### ZrSO (P4/nmm): finding the thickness of a film with (100) faces that gives a target ionisation energy

To find the thickness of a film with (100) faces at which ZrSO (P4/nmm) has an ionisation energy of 6.706 eV, within 0.020 eV, a series of LDA calculations was run in CP2K. The crystal structures used here had been relaxed beforehand with PBE. Runs can be performed at 3.6, 9, 14.4 and 19.9 Å, and at no settings in between.

The first run, at 14.4 Å, gives 6.264 eV.

As the result is too low and the direction of change is not yet known, we try 19.9 Å next and obtain 6.225 eV.

The direction of the last step was wrong. Going to 3.6 Å, on the other side, gives 6.707 eV.

The result lies within the tolerance, and the search is complete after three runs.

The following table gathers every run from the preceding description, in chronological order.

| thickness (Å) | ionisation energy (eV) |
|---|---|
| 14.4 | 6.264 |
| 19.9 | 6.225 |
| 3.6 | 6.707 |